Of 13 tantalum-doped crystals that contain carbon, which reaches a change in volume per atom of -1.56 % (tolerance 0.09 %)? Each candidate is calculated in turn with PBE in VASP. Earlier calculations give the following distance to the site's neighbours for the candidates.

| candidate | crystal structure | defect | mean distance to neighbours (Å) |
|---|---|---|---|
| Zr4MoC5 | R-3m | Ta-doped, cell of 30 atoms | 2.2618 |
| Hf2Al4C5 | R-3m | Ta-doped, cell of 33 atoms | 2.3073 |
| ZrHf2BC2 | P3m1 | Ta-doped, cell of 24 atoms | 2.3171 |
| ZrHf2C3 | P-3m1 | Ta-doped, cell of 24 atoms | 2.2833 |
| Nb5C2N3 | Cm | Ta-doped, cell of 30 atoms | 2.2403 |
| Nb2C | CdI2 type | Ta-doped, cell of 27 atoms | 2.1948 |
| HfNb3Al2C2 | P3m1 | Ta-doped, cell of 32 atoms | 2.1794 |
| Hf4CN3 | Pm-3m | Ta-doped, cell of 32 atoms | 2.2713 |
| TiSiC2 | P3m1 | Ta-doped, cell of 32 atoms | 2.0418 |
| Hf2Nb4C5 | C2 | Ta-doped, cell of 33 atoms | 2.2197 |
| ZrSiC2 | P3m1 | Ta-doped, cell of 32 atoms | 2.0623 |
| V2CN | P4/mmm | Ta-doped, cell of 32 atoms | 2.1286 |
| ZrHf3C4 | R-3m | Ta-doped, cell of 32 atoms | 2.2786 |

Guide for the search: in tantalum-doped crystals that contain carbon, earlier results pair a larger distance to the site's neighbours mostly with a smaller change in volume per atom.

For Ta-doped Nb5C2N3, calculated first, the result is 0.02 %.

Since the value is above the target, Ta-doped ZrHf2BC2 follows, with its larger distance to the site's neighbours of 2.3171 Å. It gives -1.59 %.

The target was -1.56 %, and this crystal meets it. Search stopped after two runs.